Determination of the strain along [11-20] under uniaxial stress at which NdIr3B2 (P6/mmm) attains a prescribed maximum atomic spin moment

For NdIr3B2 (P6/mmm), the strain along [11-20] under uniaxial stress is sought at which the maximum atomic spin moment amounts to 3.03 μB, with a tolerance of 0.01 μB. Calculations with PBEsol in VASP 6.6.1 serve to find it. The settings open to calculation are restricted to -2.4, 0, +1.2 and +2.4 %.

The starting point is 0 %, for which 3.10 μB is found. The result lies above the target, and one run does not indicate the direction of change. A second run is therefore made at +1.2 %, giving 3.11 μB. This step proved to be in the wrong direction. The next calculation, on the opposite side at -2.4 %, gives 3.03 μB. This is within the tolerance, and the search ends.